The question is which biaxial strain in the (001) plane brings the mean nearest-neighbour distance of Pb4Te2SeS (Pmm2) to 3.068 Å, within 0.002 Å. Calculations with PET-MAD-S 1.6 in UPET answer it. Runs are possible only at -1.6, -0.8, 0, +0.8 and +1.6 %.

Starting at 0 % yields 3.076 Å. So far the result is too high. Since stretching a crystal usually moves its atoms apart, the next setting is -0.8 %. It gave 3.067 Å. This is within the tolerance. The search ends.